Task: find the biaxial strain in the (001) plane at which C (diamond) has a strain normal to the plane of -0.68 %, within 0.20 %. The runs use SevenNet-l3i5 in SevenNet. Runs are possible only at -2.4, -1.2, +1.2 and +2.4 %.

The first run is at -2.4 %. It gives 1.59 %. So far the value is too high. Since a crystal that is stretched in a plane usually gets thinner across it, we move to +1.2 %. The result is -0.80 %. The result is close enough to -0.68 %. The search ends after two runs. To hit -0.68 % exactly, interpolation suggests a setting of about +1.02 %.